Goal: among 11 crystals of space group I4/mmm, find one with a volume per atom of 14.0 Å³ (tolerance 1.0 Å³). Each candidate is calculated separately in the unnamed code at the PBE level.

For each candidate the table gives the mean atomic mass, which is known beforehand.

```
candidate  mean atomic mass (u)
Li4C                        8.0
Cs2Cu                     109.8
Sc3C                       36.7
Zr4Al2C                    61.6
AlSe3                      66.0
GeSe3                      77.4
SrZr2O3                    53.0
K3LuN2                     53.4
KF                         29.0
Rh                        102.9
Bi2Se3                    131.0
```

Choice of candidate uses a trend from earlier results: among crystals of space group I4/mmm, those with a higher mean atomic mass mostly have a larger volume per atom.

Beginning with KF gives 19.9 Å³. Since the value is too high, a crystal with a lower mean atomic mass is chosen next. This is Li4C, with 8.0 u, and it gives 13.4 Å³. This is the crystal that was looked for, so the search stops here.